Among 13 crystals of three elements I want to find one with an effective hole mass of 2.215 mₑ, within 0.090 mₑ. The effective hole mass is computed with PBE in GPAW 26.7.0 for one candidate after another.

The table below lists the band gap of every candidate, taken from earlier calculations.

```
candidate	band gap (eV)
Si2Ge3C5 (Cm)	0.31
Cs5AgS3 (P-62m)	0.92
AlB2As3 (Imm2)	0.55
MgGeAs2 (I-42d)	0.56
Ba2MgBr6 (P-3m1)	2.68
Si2SnC3 (I-4m2)	1.15
Ge3SnO8 (Immm)	0.85
NaLiSi2 (C2/c)	0.56
Al2AsP (R3m)	1.42
TiSiO4 (Pmn2_1)	1.67
ScTaO4 (Cmmm)	2.56
ZnCd3Se4 (P3m1)	0.55
TiBrCl (P4/nmm)	0.87
```

For crystals of three elements, I know from earlier results that the effective hole mass mostly rises with the band gap. Where I need a larger effective hole mass, I pick a candidate whose band gap is larger. The first candidate is TiSiO4. It gives 1.776 mₑ. Since the value lies below the target, I choose a crystal with a larger band gap. This is ScTaO4 (2.56 eV), which gives 2.196 mₑ. That meets the target 2.215 mₑ within the tolerance, so the search ends with this crystal.